At which biaxial strain in the (001) plane does the effective hole mass of ZnGeN2 (Pna2_1) reach 0.493 mₑ, within 0.003 mₑ? Calculations with PBE in VASP 6.6.1 answer this. All calculations start from crystal structures that PBEsol has already relaxed. Only the settings -3, -1.5, 0, +1.5 and +3 % are available for calculation.

We start at +3 % and obtain 0.381 mₑ. The search starts at an extreme setting, and the value there is too low. That leaves only one direction to go. Setting 0 % comes next and yields 0.473 mₑ.

The last step went the right way but not far enough, so we move on to −1.5 %. It gives 0.486 mₑ. A linear estimate places the target around −2.3 %. We take the nearest setting, −3 %, and obtain 0.494 mₑ. This result lies close enough to the target of 0.493 mₑ, and the search ends after four runs.

The table that follows brings the runs together in the order in which we performed them.

```
strain (%)	hole mass (mₑ)
3	0.381
0	0.473
-1.5	0.486
-3	0.494
```